The task is to find the strain along [0001] under uniaxial stress at which ZrHf2Ti2N5 (R-3m) has a transverse strain of 0.20 %, to within 0.04 %. Each run uses PBE in VASP. Runs can only be done at -1.5, -0.75, +0.75 and +1.5 %. Nothing in between is available.

Starting at +1.5 %, the calculation returns -0.43 %. We know that a crystal that is stretched in one direction usually shrinks across it. With the value so far too low, the next setting to try is -0.75 %. It gives 0.22 %. This lies within the tolerance, and the search ends.